Among 9 crystals that contain magnesium, I wanted to find one with a band gap of 3.2 eV, allowing 0.1 eV. Rather than calculating all of them, I computed the band gap with AM05 in SIESTA for one candidate after another.

Earlier calculations provide the formation energy of every candidate, and I collect them here.

| candidate | formation energy (eV/atom) |
|---|---|
| Mg6Se5S (P3m1) | -1.2448 |
| Mg3AsP (Cmme) | -0.3774 |
| Mg3ZnO4 (Cmmm) | -2.4257 |
| Mg3Zn4Se5S2 (R3m) | -0.8743 |
| Mg2ZnTe3 (P-3m1) | -0.5636 |
| Mg4PNCl2 (I-4m2) | -1.0183 |
| MgZn4O5 (I-4m2) | -1.6823 |
| Mg2SiGeO6 (R3) | -2.3531 |
| MgCd4HgSe4S2 (Cm) | -0.6378 |

For crystals that contain magnesium, previous results indicate that the band gap is mostly smaller when the formation energy is higher. This tells me which candidate to take next. The first candidate is Mg4PNCl2, with a band gap of 1.5 eV. This is too low, so I turned to a crystal with a lower formation energy: Mg2SiGeO6, whose formation energy is -2.3531 eV/atom. It gives 3.2 eV. This crystal is the one sought, and two runs were enough to find it.